At which number of layers does the minimum direct gap of In2SeS (R3m) reach 1.65 eV, within 0.05 eV? Calculations with HSE06 in VASP answer the question. Before these calculations, the structures were relaxed with a different method, r2SCAN+D3(BJ). Calculations are available only at 1, 2, 3 and 4 layers.

At 1 layer, the first calculation gives 2.64 eV. At the first setting, which lies at the edge of the range, the value was too high. The search continues on the only side left, with 2 layers, and the result is 2.06 eV. The value came closer but not close enough, so the search continues further, at 3 layers. It gives 1.82 eV. The direction was right, but the step was too short. A run at 4 layers, further along, gives 1.68 eV. This meets the target of 1.65 eV within the tolerance, which ends the search.